## LuH2 (fluorite): finding the biaxial strain in the (001) plane that gives a target maximum zone-centre phonon frequency without LO shift

Using PET-MAD-S 1.6 in UPET, we searched for the biaxial strain in the (001) plane at which LuH2 (fluorite) has a maximum zone-centre phonon frequency without LO shift of 1210 cm⁻¹, within 2 cm⁻¹. Only 0, +0.75, +1.5 and +2.25 % are available as settings for the runs.

The run at 0 % gives 1245 cm⁻¹. Since the first run used an extreme setting and came out too high, the search could only continue in one direction. +0.75 % was next and gave 1232 cm⁻¹.

From a straight line through the last two results, the target lies at about +2.02 %. At +2.25 %, the closest setting, the value is 1209 cm⁻¹. This meets the target within the tolerance. The search required three runs.